I look among 12 crystals that contain zinc for one with a minimum direct gap of 3.4 eV within 0.1 eV, calculating each candidate in turn with DSH in VASP. The crystal structures had been relaxed with r2SCAN before these calculations. For all candidates, the mean atomic mass is known in advance:

| candidate | structure | mean atomic mass (u) |
|---|---|---|
| ZnCN2 | R-3m | 26.35 |
| Zn2AlAgTe4 | I-42m | 97.00 |
| ZnTe | zinc blende | 96.49 |
| ZnGeN2 | R-3m | 41.51 |
| MgZn2O3 | P3m1 | 33.84 |
| MgZnTe2 | R3m | 86.22 |
| ZnS | P6_3mc | 48.72 |
| ZnSiN2 | R-3m | 30.37 |
| ZnSnN2 | R-3m | 53.03 |
| ZnTe | P6_3mc | 96.49 |
| MgZnS2 | R3m | 38.45 |
| InGaZnO4 | R3m | 44.85 |

In earlier results for crystals that contain zinc, the minimum direct gap mostly falls as the mean atomic mass rises, so a higher mean atomic mass points to a smaller minimum direct gap. I picked candidates on that basis. The first candidate is ZnSiN2, with a minimum direct gap of 4.7 eV. To bring the value down, I pick ZnSnN2, with a higher mean atomic mass (53.03 u), and get 1.9 eV. Drawing a straight line through the last two results, I expect the target at a mean atomic mass of about 40.89 u. ZnGeN2, with 41.51 u, is nearest and gives 2.6 eV. That is too low, so I take a crystal with a lower mean atomic mass next: MgZn2O3, with 33.84 u. It gives 4.5 eV. The last two results, joined by a straight line, suggest a mean atomic mass of about 38.28 u. I take MgZnS2 (38.45 u) as the nearest candidate left and get 4.4 eV. The search ends here with no match. Judging by what I have computed and by the rule I followed, the mean atomic mass should lie between 38.45 u and 41.51 u. Among the candidates I have not yet tried, none lies there. Of all the crystals I did compute, ZnGeN2 came closest, with 2.6 eV.